Among 11 crystals of space group P4/nmm, we look for one with a density of 9.72 g/cm³ within 0.50 g/cm³. PET-OMAD-S calculations in UPET handle one candidate after the other.

Each candidate comes with a known mean atomic mass, listed below.

| candidate | mean atomic mass (u) |
|---|---|
| NiPdGe | 79.25 |
| LaCuTeO | 86.51 |
| KLiSe | 41.67 |
| CsLiS | 57.30 |
| RbLiS | 41.49 |
| AgPt | 151.48 |
| BaHCl | 57.93 |
| CuIr | 127.88 |
| LaZnPO | 62.82 |
| CaGaN | 41.27 |
| Sc4AlGaN6 | 30.05 |

This trend holds for crystals of space group P4/nmm in earlier results: as the mean atomic mass gets higher, the density mostly gets higher. It guides which candidate comes next.

The search begins with AgPt, which gives 16.03 g/cm³. To bring the value down, the next candidate is NiPdGe, with a lower mean atomic mass of 79.25 u. It gives 9.93 g/cm³. With this result inside the tolerance, the search is complete.